Selecting a crystal by electron affinity from among single layers

Which of the 8 single layers has an electron affinity of 3.08 eV, to within 0.03 eV? The electron affinity is calculated for one candidate at a time with PBE0@PBE in GPAW. These calculations start from structures that had already been relaxed with LDA. Values of band gap from earlier calculations are available for all candidates:

```
candidate  band gap (eV)
InTe                2.53
In2Se3              2.74
MgPb2O3             4.43
InSe                3.12
InS                 3.47
Bi2Se3              2.37
Sb2Se3              1.87
As2Se3              1.88
```

The choice of candidate is guided by earlier results for single layers: in these, the band gap and electron affinity mostly move in opposite directions, so a larger band gap points to a smaller electron affinity. For the first candidate, InSe, the result is 3.01 eV. The result lies below the target. We therefore move to a smaller band gap and try InTe (2.53 eV), which gives 3.08 eV. This is the crystal the search was looking for, so it ends here.